## Searching crystals that contain aluminium for a target band gap

The goal is a band gap of 5.4 eV, within 0.1 eV, among 8 crystals that contain aluminium. Each candidate is calculated in turn, using B1WC in VASP. Known values of mean atomic mass for all candidates:

| candidate | structure | mean atomic mass (u) |
|---|---|---|
| NaAl2AgSe4 | I-4 | 62.59 |
| AlCuS2 | Pmn2_1 | 38.66 |
| AlAgSe2 | I-42d | 73.20 |
| Ba2TaAlO6 | Fm-3m | 57.86 |
| AlAgO2 | R-3m | 41.71 |
| NaAlSe2 | I-42d | 51.98 |
| ScAlGa2O6 | R3 | 30.74 |
| AlGaO3 | R3c | 28.94 |

The choice is guided by earlier results for crystals that contain aluminium: where the mean atomic mass is higher, the band gap is mostly smaller.

The first candidate is AlAgSe2, with a band gap of 2.2 eV. Since the result falls short, the next pick has a lower mean atomic mass: AlAgO2 at 41.71 u, yielding 2.9 eV. With the result too low, we turn to AlGaO3, which has a lower mean atomic mass (28.94 u). Result: 5.7 eV. A linear estimate based on the last two results gives a mean atomic mass of about 30.31 u. Of the remaining crystals, ScAlGa2O6 is closest at 30.74 u, and its result is 5.4 eV. With this result, the crystal that was looked for is found after four runs.